The target was an ionisation energy of 6.01 eV, with a tolerance of 0.07 eV, and the candidates were 11 films that contain magnesium. Each run used SCAN in VASP and covered a single candidate. All crystal structures had been relaxed beforehand with r2SCAN. Earlier calculations had given the band gap for every candidate. These values are collected in the following table.

| candidate | crystal structure | film | band gap (eV) |
|---|---|---|---|
| MgTaNbO6(100) | P-42_1m | 9.5 Å | 3.2 |
| MgCd2S3(010) | Imm2 | 18.4 Å | 2.3 |
| MgPbSe2(11-20) | R-3m | 8.1 Å | 2.0 |
| MgGeO2(001) | Pnma | 10.1 Å | 2.0 |
| MgCdTe2(11-20) | R3m | 11.4 Å | 2.1 |
| MgZnO2(11-20) | P3m1 | 9.8 Å | 2.5 |
| MgSe(001) | rock salt | 8.2 Å | 2.5 |
| MgGeP2(110) | I-42d | 8.2 Å | 1.2 |
| MgC2(001) | I4/mmm | 14.1 Å | 2.5 |
| Mg2C(110) | antifluorite | 11.5 Å | 0.7 |
| MgZn2Te3(11-20) | P3m1 | 8.7 Å | 2.4 |

The choice was guided by earlier results for films that contain magnesium: among them, a larger band gap mostly came with a higher ionisation energy. A first run was made for MgCd2S3(010), giving 6.56 eV. Since the last result was too high, a candidate with a smaller band gap was taken. For MgPbSe2(11-20) (2.0 eV), 5.34 eV was obtained. Drawing a straight line through the last two results, we estimated that the target lay at a band gap of about 2.2 eV. The closest remaining candidate was MgCdTe2(11-20) (2.1 eV), which gave 5.75 eV. After three runs, the search was stopped. The results gathered and the guiding rule placed the band gap of the wanted crystal between 2.1 eV and 2.3 eV, but no remaining candidate had a value there. Of the crystals computed, MgCdTe2(11-20) came closest, with 5.75 eV.